The aim is to find the pressure that gives Y2MgGeS6 (P-6m2) a density of states near the Fermi level of 0.323 states/eV per atom, to within 0.008 states/eV per atom. Runs with r2SCAN in VASP settle the question. All calculations start from structures that had already been relaxed with PBE. Runs are available only at the following settings: 0, 2, 4 and 8 GPa.

Starting at 8 GPa, the calculation gives 0.255 states/eV per atom.

The search started at one end of the range of settings. That first value was too low, so the search has to head the other way. Trying 4 GPa gives 0.324 states/eV per atom.

So the answer is 4 GPa, which gives 0.324 states/eV per atom. It took two runs to get there.

By interpolation between the runs, 0.323 states/eV per atom exactly corresponds to about 4.06 GPa.